A search was undertaken among 10 films with (100) faces for an electron affinity of 3.68 eV, within 0.09 eV. Candidates are treated individually, with r2SCAN in the unnamed code.

The band gap of each candidate is known from earlier calculations and is listed below.

```
candidate        crystal structure             film  band gap (eV)
Sc3GaN4(100)                I4/mmm            9.0 Å            1.3
MgZn2Te3(100)                 Imm2           10.9 Å            2.4
Si3Sn(100)                    C2/m  9.9 Å, H-capped            1.2
SrZrTiPbO6(100)                I-4           11.4 Å            2.9
MgFeF4(100)                   Cmmm           10.0 Å            0.2
Al4GaP5(100)                  Imm2            3.9 Å            2.6
Sr2TaGaO6(100)                I4/m            8.3 Å            3.6
ThGeO4(100)               I4_1/amd           10.9 Å            4.4
CaSO4(100)                    Cmcm           10.5 Å            6.4
Li2SO4(100)                 P2_1/c            8.1 Å            6.7
```

Within films with (100) faces, earlier results suggest that the electron affinity is mostly smaller where the band gap is larger. The candidates are chosen with this in mind.

The first candidate is Sr2TaGaO6(100), whose electron affinity comes out as 2.50 eV.

Since the value falls short of the target, the next candidate was chosen with a smaller band gap. This is Sc3GaN4(100), at 1.3 eV, and the result was 2.65 eV.

Because the result is too low, a candidate with a smaller band gap followed, namely MgFeF4(100) with 0.2 eV. The calculated value is 4.37 eV.

A linear estimate from the last two results suggests a band gap of roughly 0.6 eV. The closest remaining candidate is Si3Sn(100), with 1.2 eV, whose calculation yielded 3.63 eV.

This identifies the crystal sought, and no further candidates need to be examined.